The aim is to find the strain along [1-100] under uniaxial stress at which the minimum direct gap of Al4C3 (R-3m) reaches 1.907 eV, to within 0.008 eV. This is determined from calculations with PBEsol in VASP 6.6.1. Calculations are available only at -4.5, -3, -1.5 and 0 %.

A first run at 0 % yields 1.921 eV.

A value above the target from the first run, taken at an end of the range, leaves only one direction open. Next in that direction is -1.5 %, with a result of 1.883 eV. No available setting reaches 1.907 eV within the tolerance. The adjacent settings -1.5 % and 0 % give results on either side of it. Setting 0 % is the closer, with 1.921 eV, and a linear estimate between the two gives about -0.6 %.